We want to find, among 12 crystals that contain cadmium, one whose volume per atom is 34.473 Å³ to within 0.500 Å³. Each candidate is calculated in turn with PET-OMAD-S in UPET.

Below we list the mean atomic mass of all candidates, which is already known.

```
candidate,mean atomic mass (u)
Cd4TeS3 (Cm),84
CdGeAs2 (I-42d),84
Mg2Cd2TeSeS2 (Cmm2),68
In2CdTe4 (I-4),122
ZnAl4CdSe8 (C2),66
MgZn2CdS4 (Pm),49
KCd4P3 (R-3m),73
Cd2Pb6Se5S3 (Pm),122
Cd4Pb2Te3Se3 (P3m1),124
Cd3Te2S (Cm),104
Cd4Se3S (P4/mmm),90
MgCd7Si4 (P-43m),77
```

The choice is guided by a trend seen in earlier results for crystals that contain cadmium: a higher mean atomic mass mostly comes with a larger volume per atom.

1. Starting with KCd4P3, we obtain 23.771 Å³.
2. The value lies below the target, so the next candidate should have a higher mean atomic mass. We choose Cd4Pb2Te3Se3 (124 u) and obtain 34.383 Å³.

This is the crystal we wanted, and the search ended after two runs.